At which pressure does CaBr2 (rutile) have a mean nearest-neighbour distance of 2.858 Å? Tolerance 0.007 Å. Runs use r2SCAN in VASP 6.6.1. We can compute at 0, 1, 2 and 3 GPa and at no other settings.

At 0 GPa the value is 2.900 Å.

So far the value is too high. We know that pressure usually brings the atoms closer together. That points to 2 GPa, which gives 2.837 Å.

A line through the last two points hits the target near 1.3 GPa. Closest option is 1 GPa. Got 2.870 Å.

1 GPa and 2 GPa are neighbours, and the target of 2.858 Å falls between their results. Neither is close enough. The search ends without a match. Best is 1 GPa, at 2.870 Å. Linear interpolation gives about 1.4 GPa for the target.